# Candidates for a target surface energy among films with (11-20) faces

Sought: a crystal, out of 10 films with (11-20) faces, whose surface energy is within 0.1 J/m² of 2.3 J/m². Method: PET-OMat-S+D3(BJ). Program: UPET 0.3.1. One candidate per run.

For each candidate, the mean nearest-neighbour distance from earlier calculations is as follows.

<table>
<tr><th>candidate</th><th>crystal structure</th><th>film</th><th>mean nearest-neighbour distance (Å)</th></tr>
<tr><td>Al2InN3(11-20)</td><td>P3m1</td><td>4.9 Å</td><td>1.875</td></tr>
<tr><td>Zn2SeS(11-20)</td><td>R3m</td><td>5.9 Å</td><td>2.319</td></tr>
<tr><td>Sc3AlN4(11-20)</td><td>R-3m</td><td>7.8 Å</td><td>2.073</td></tr>
<tr><td>ScGaInN3(11-20)</td><td>P3m1</td><td>7.9 Å</td><td>2.116</td></tr>
<tr><td>AlInAsP(11-20)</td><td>R3m</td><td>10.1 Å</td><td>2.436</td></tr>
<tr><td>Be2CdHgS4(11-20)</td><td>P3m1</td><td>5.6 Å</td><td>2.212</td></tr>
<tr><td>ZnHg2SeS2(11-20)</td><td>P3m1</td><td>4.2 Å</td><td>2.410</td></tr>
<tr><td>Ga3SbAs2(11-20)</td><td>P3m1</td><td>6.3 Å</td><td>2.497</td></tr>
<tr><td>GaInN2(11-20)</td><td>P3m1</td><td>5.0 Å</td><td>1.952</td></tr>
<tr><td>GaInAs2(11-20)</td><td>R3m</td><td>4.2 Å</td><td>2.479</td></tr>
</table>

In earlier results for films with (11-20) faces, mean nearest-neighbour distance and surface energy mostly move in opposite directions, with a larger mean nearest-neighbour distance corresponding to a lower surface energy. Candidates are chosen accordingly.

Run 1: Ga3SbAs2(11-20), surface energy 0.7 J/m². The value is below the target. The next candidate, ScGaInN3(11-20), has a smaller mean nearest-neighbour distance (2.116 Å) and gives 2.3 J/m². This crystal satisfies the tolerance for the target value 2.3 J/m², which ends the search after two runs.